## Biaxial strain in the (001) plane required for a target density in Re3B (Cmcm)

The target is a density of 19.49 g/cm³ for Re3B (Cmcm), within 0.01 g/cm³, and the setting to be found is the biaxial strain in the (001) plane. All runs use PBEsol in VASP 6.6.1. The available settings are limited to -1.5, -1, -0.5 and 0 %, and no runs are possible between or beyond them.

The search begins at -1.5 %. The result is 19.58 g/cm³.

With the result too high, the choice of the next setting follows from the fact that stretching a crystal usually lowers its density. Running -1 % gives 19.49 g/cm³. That is within the accepted range of the target, so the search finishes here.